# The minimum direct gap of crystals that contain gallium and the search for a match

Among 12 crystals that contain gallium, we seek one whose minimum direct gap is 0.43 eV, within 0.07 eV. Calculations with PBE+D3(BJ) in SIESTA check the candidates one at a time. These calculations start from structures that were already relaxed with PBE.

The mean atomic mass of every candidate is already known. The table lists it.

```
candidate	mean atomic mass (u)
AlGaIn2O6 (R3)	42.2
GaInN2 (R-3m)	53.1
GaAlSb2 (Pmc2_1)	85.1
Al2Ga3Sb5 (I-4m2)	87.2
AlGa2B2P5 (R3m)	34.3
Ca4LiGaAs4 (Cm)	53.7
Ga2O3 (R-3c)	37.5
AlGa2As2P (P3m1)	57.9
Al3GaAs3P (R3m)	50.8
AlGaCu2O4 (P-3m1)	36.0
Ga2InN3 (Cm)	49.4
AlGa2Sb2As (Imm2)	80.8
```

Among crystals that contain gallium, a higher mean atomic mass mostly goes with a smaller minimum direct gap, according to earlier results. The search uses this to pick the next candidate.

1. First up is AlGa2As2P, with a minimum direct gap of 0.88 eV.
2. To bring the value down, we need a higher mean atomic mass. GaAlSb2 has 85.1 u and gives 0.42 eV.

The result is within the tolerance of the target value. This crystal is the answer.